**A screen of crystals of space group P4mm that contain selenium for a target density**

Among 10 crystals of space group P4mm that contain selenium, one with a density of 5.225 g/cm³ is sought. The tolerance is 0.100 g/cm³. Calculations run one by one with MACE and MACE-MPA-0. The following table lists each candidate with its mean atomic mass.

```
candidate,mean atomic mass (u)
Hf2Si2SeS,87.36
Mg2ZnCdSe4,67.79
ZrPbSe3,107.07
Zn4Te2SeS,78.47
Mg4Te2SeS,57.93
Ta3NbSe10,101.82
WSeO6,44.85
NaLiCu2Se2,52.49
Na2Zn2SiSe,47.30
Pb2TeSe,155.24
```

This search draws on earlier results for crystals of space group P4mm that contain selenium. In those, the density was mostly higher when the mean atomic mass was higher. The next candidate is chosen accordingly.

The search starts with Hf2Si2SeS. The result is 8.371 g/cm³.

This is above the target. The next candidate should have a lower mean atomic mass. The choice is WSeO6 (44.85 u), which gives 5.080 g/cm³.

The linear estimate from the last two results is a mean atomic mass of roughly 46.72 u. Na2Zn2SiSe, with 47.30 u, is the closest of those left, and its result is 3.739 g/cm³.

The result for Na2Zn2SiSe moved away from the target. This runs against the rule of thumb. So the mean atomic mass is not all that counts. The search goes on. A result that is too low calls for a higher mean atomic mass. The candidate Mg2ZnCdSe4 has 67.79 u. It yields 5.272 g/cm³.

The crystal matches the target within the tolerance. No further candidates are needed.